## Which of the crystals that contain nitrogen has the wanted mean nearest-neighbour distance

Among 17 crystals that contain nitrogen, we want one with a mean nearest-neighbour distance of 2.1068 Å, give or take 0.0300 Å. The calculations use r2SCAN+D3(BJ) in the unnamed plane-wave code and treat one candidate per run.

For every candidate, the mean atomic mass is known beforehand and given below.

```
candidate              mean atomic mass (u)
Al2PN (Amm2)                             25
Ag2C2SN2O (Pm)                           39
HfMo3N4 (I4/mmm)                         65
ScAlN2 (Cm)                              25
Ge3N4 (I-43d)                            39
Sc2AlN3 (Immm)                           26
HfTi3N4 (I4/mmm)                         47
Si3N4 (P6_3/m)                           20
Al4PN3 (P3m1)                            23
GaBAsN (P-6m2)                           42
SiH22C16Br6N2F2 (P-1)                    16
Ga5AsP3N (Imm2)                          53
InAlN2 (P3m1)                            42
Y2Bi2NCl (P3m1)                         108
Al4GaN5 (R-3m)                           25
InB5P3N3 (Amm2)                          25
GaInN2 (Pmc2_1)                          53
```

The search is guided by a trend seen in earlier results for crystals that contain nitrogen. Those with a higher mean atomic mass mostly also have a larger mean nearest-neighbour distance. We start with ScAlN2, which gives 2.0749 Å. The target lies above this result, so the search continues with Sc2AlN3, which has a higher mean atomic mass of 26 u. It yields 2.1215 Å. That settles it after two runs: this crystal is the one we were looking for.